The maximum zone-centre phonon frequency without LO shift across crystals of space group P4/mmm: a search for a set value

Among 10 crystals of space group P4/mmm, one with a maximum zone-centre phonon frequency without LO shift of 359.91 cm⁻¹ to within 30.00 cm⁻¹ is sought. Candidates are calculated one after another, using LDA in VASP 6.6.1. The volume per atom of each candidate is known from earlier calculations and is listed below.

| candidate | volume per atom (Å³) |
|---|---|
| Al2NiRu | 12.25 |
| NaTaSO2 | 14.93 |
| TiVC2 | 9.10 |
| Ca2TiSnO6 | 11.88 |
| CsPbHBr2 | 30.69 |
| ZnAg | 14.63 |
| ScTaSn2O6 | 12.86 |
| Ru2WMo | 14.20 |
| CsPbIBr2 | 41.42 |
| YScN2 | 12.56 |

Earlier results show that for crystals of space group P4/mmm the maximum zone-centre phonon frequency without LO shift is mostly lower when the volume per atom is larger. The choice of candidates follows this trend.

For the first candidate, ScTaSn2O6, the maximum zone-centre phonon frequency without LO shift comes out as 788.57 cm⁻¹. Since the value exceeds the target, the search moves to a larger volume per atom and takes CsPbHBr2 (30.69 Å³). Its result is 111.23 cm⁻¹. The result is too low. The next candidate therefore has a smaller volume per atom: NaTaSO2, at 14.93 Å³, which gives 534.55 cm⁻¹. The search ends without a match. Given the results so far and the rule that guided the search, the wanted crystal should have a volume per atom between 14.93 Å³ and 30.69 Å³, yet none of the untried candidates falls in that interval. The closest result was that of NaTaSO2, at 534.55 cm⁻¹.